The task is to find the pressure that gives BaTi2PbO6 (Amm2) a band gap of 2.175 eV, to within 0.030 eV. The runs use PBEsol in VASP. Calculations are available only at the following settings: 0, 3, 6 and 9 GPa.

Starting at 0 GPa, the run gives 2.238 eV. Starting at an extreme setting gave a value above the target. The remaining candidates therefore all lie on one side, and 6 GPa is tried next. The result is 2.006 eV.

The linear estimate from the last two runs is about 1.6 GPa. We take 3 GPa, the nearest setting available, and obtain 2.105 eV. Neither 0 GPa nor 3 GPa gives a result within the tolerance, although the target of 2.175 eV falls between them and no setting lies in between. Of the two, 0 GPa comes closer, with 2.238 eV. A straight line through both results meets the target at roughly 1.4 GPa.